The search covers 11 crystals that contain lead, and ends when a candidate with a formation energy of -0.36 eV/atom, within 0.08 eV/atom, is found. Each PBEsol calculation is done in VASP. Each candidate's mean atomic mass is available beforehand and is given in the table.

<table>
<tr><th>candidate</th><th>structure</th><th>mean atomic mass (u)</th></tr>
<tr><td>TiFePb2O6</td><td>P4/mmm</td><td>61</td></tr>
<tr><td>HfSiGePbO8</td><td>Imm2</td><td>51</td></tr>
<tr><td>GePb5</td><td>P3m1</td><td>185</td></tr>
<tr><td>YNiPb3</td><td>Cmmm</td><td>154</td></tr>
<tr><td>PbSb2O6</td><td>R3</td><td>61</td></tr>
<tr><td>Si3Ge5SnPb</td><td>Cm</td><td>77</td></tr>
<tr><td>GePb4Te4Se</td><td>R3m</td><td>149</td></tr>
<tr><td>ScPb2SbO6</td><td>Fm-3m</td><td>68</td></tr>
<tr><td>GePbTeSe</td><td>P4/mmm</td><td>122</td></tr>
<tr><td>TaNbPb2S4</td><td>P-6m2</td><td>102</td></tr>
<tr><td>Pb2IN</td><td>R-3m</td><td>139</td></tr>
</table>

For crystals that contain lead, previous results suggest that the formation energy is mostly higher when the mean atomic mass is higher, and the candidates are chosen with this in mind.

First, GePb5 is calculated: 0.32 eV/atom.

Since this lies above the target, the next candidate is GePb4Te4Se, with a lower mean atomic mass of 149 u. It gives -0.33 eV/atom.

The search is complete after two runs, as this is the crystal sought.